The question is which biaxial strain in the (001) plane brings the density of RuSi (P2_13) to 8.138 g/cm³, within 0.020 g/cm³. Calculations with LDA in VASP 6.6.1 answer it. The available settings are 0, +1.2, +2.4 and +3.6 %. No others can be run.

At 0 %, the first result is 8.391 g/cm³.

So far the result is too high. Since stretching a crystal usually lowers its density, the next setting is +2.4 %. It gave 8.201 g/cm³.

Fitting a straight line to the last two points puts the target at about +3.2 %. The run at +3.6 %, the nearest option, gives 8.099 g/cm³.

The search finds no suitable setting. +2.4 % and +3.6 % are adjacent, and 8.138 g/cm³ lies between their results. Both miss the tolerance. The best of the two is +3.6 %, at 8.099 g/cm³. A linear estimate places the target at about +3.1 %.

Run log, in order of execution:

```
strain (%)	density (g/cm³)
0	8.391
2.4	8.201
3.6	8.099
```